The question here is which pressure brings the lattice parameter c of Zn3GaInO6 (R3m) to 40.877 Å, within 0.050 Å. I ran PET-OMAD-S in UPET to find it. The available runs cover 0, 3, 6 and 12 GPa and nothing in between.

My first calculation is at 0 GPa. It gives 41.383 Å.

At this point the value was too high, and it is known that pressure usually shortens the lattice parameters. Following that, I tried 6 GPa, which gave 40.894 Å.

This lies close enough to the target of 40.877 Å, and I stopped after two runs.